Which of 11 crystals that contain arsenic has a formation energy of -0.36 eV/atom, within 0.01 eV/atom? Candidates were calculated one at a time with PBEsol+D3 in GPAW. The candidates, with their mean atomic mass as already known:

| candidate | structure | mean atomic mass (u) |
|---|---|---|
| MgSnAs2 | P3m1 | 73 |
| Ga6AsP5 | P3m1 | 54 |
| Ga3SbAs2 | I-4m2 | 80 |
| Al3AsP2 | Cm | 36 |
| Ga4Sb3As | Amm2 | 90 |
| Ga3AsP2 | P3m1 | 58 |
| AlSbAs2 | P-4m2 | 75 |
| Al3AsP2 | P3m1 | 36 |
| AlGaSbAs | R3m | 73 |
| ZnBeSn2As4 | I-42m | 76 |
| Zn3Al3SbAs2Se3 | Cm | 65 |

Among crystals that contain arsenic, earlier results had shown that the formation energy was mostly higher where the mean atomic mass was higher. The candidates were picked with this in mind.

1. The search began with AlSbAs2, which gave 0.10 eV/atom.
2. The value was above the target. A lower mean atomic mass was needed, and Al3AsP2 (Cm), at 36 u, gave -0.52 eV/atom.
3. This was too low, so a crystal with a higher mean atomic mass came next: Ga6AsP5, whose mean atomic mass was 54 u. It gave -0.36 eV/atom.

This crystal met the target within the tolerance, so the search ended here.